The question is at which pressure the mean nearest-neighbour distance of Co4NiGe (P-6m2) reaches 2.324 Å, within 0.002 Å. This can be answered with calculations using r2SCAN in VASP. Of all the settings one might want, only 0, 2.5, 5 and 7.5 GPa can actually be computed.

A first run at 0 GPa comes out at 2.328 Å. Here it helps to recall that pressure usually brings the atoms closer together. The value is currently too high, so the next run uses 5 GPa and gives 2.309 Å. With the target between the values at 0 GPa and 5 GPa, the next setting is 2.5 GPa. The result is 2.318 Å. The neighbouring settings 0 GPa and 2.5 GPa give results on either side of 2.324 Å, but both miss the tolerance, and there is nothing in between to try. The better of the two is 0 GPa, with 2.328 Å. Linear interpolation between them suggests the target would be reached at about 1.0 GPa.

Here are all the runs described above, in the order they were made:

| pressure (GPa) | mean nearest-neighbour distance (Å) |
|---|---|
| 0 | 2.328 |
| 5 | 2.309 |
| 2.5 | 2.318 |